For NbWS4 (P-6m2), the question is which biaxial strain in the (0001) plane brings the volume per atom to 17.99 Å³, within 0.02 Å³. Runs with PBE+D3(BJ) in VASP 6.6.1 settle it. Calculations are available only at the following settings: 0, +0.5, +1 and +1.5 %.

A first calculation at +0.5 % yields 18.16 Å³. The value so far is too high. Since stretching a crystal usually gives it more volume, the next setting lies on the side that corrects this, and it is 0 %. It gives 17.99 Å³. This lies within the tolerance of the target, so the search ends after two runs.